The goal is a product of resistivity and mean free path of 8.2 ×10⁻¹⁶ Ω m², within 0.3 ×10⁻¹⁶ Ω m², found among 16 crystals that contain lithium. The product of resistivity and mean free path of each candidate is calculated in turn with PBEsol in the unnamed plane-wave code.

From earlier calculations, we already know the Fermi velocity of every candidate. The table lists them.

```
candidate     structure  mean Fermi velocity (×10⁵ m/s)
LiCd              Fd-3m                          10.374
LiTiTe2           P-3m1                           3.101
LiHf2            I4/mmm                           4.180
LiTi2            I4/mmm                           3.039
LiAl3        Cu3Au type                          11.504
LiTiSe2           P-3m1                           3.506
LiGa2          fluorite                          12.017
LiZr          CsCl type                           3.301
CaLi          CsCl type                           5.385
LiInSn     half-Heusler                          11.308
LiPd2Ge         Heusler                           7.182
SrLiO2           P4/mmm                           2.401
LiTiS2            P-3m1                           3.925
LiAg           I4_1/amd                           8.881
LiCu2            P6/mmm                           9.897
LiPd          CsCl type                           7.376
```

For crystals that contain lithium, the Fermi velocity and the product of resistivity and mean free path have mostly moved in opposite directions in earlier results. So we pick candidates with that in mind. First up is LiPd, with a product of resistivity and mean free path of 8.9 ×10⁻¹⁶ Ω m². The result is too high. We move to LiCu2, whose Fermi velocity is higher at 9.897 ×10⁵ m/s, and get 8.2 ×10⁻¹⁶ Ω m². With 8.2 ×10⁻¹⁶ Ω m², LiCu2 is close enough to 8.2 ×10⁻¹⁶ Ω m². The search took two runs.